At which biaxial strain in the (0001) plane does the band gap of AlN (wurtzite) come to 4.367 eV, within 0.020 eV? Calculations with PBE, performed in VASP, are used to answer this. Calculations are available only at the following settings: -1.5, -1, -0.5 and 0 %.

A first calculation at -1 % yields 4.258 eV. The value is too low, and one run alone does not indicate the direction of change. A second run at 0 % gives 4.056 eV. Using a linear estimate from the last two runs, the target lies at about -1.54 %. The nearest available setting, -1.5 %, gives 4.359 eV. This meets the tolerance, and the search is complete after three runs.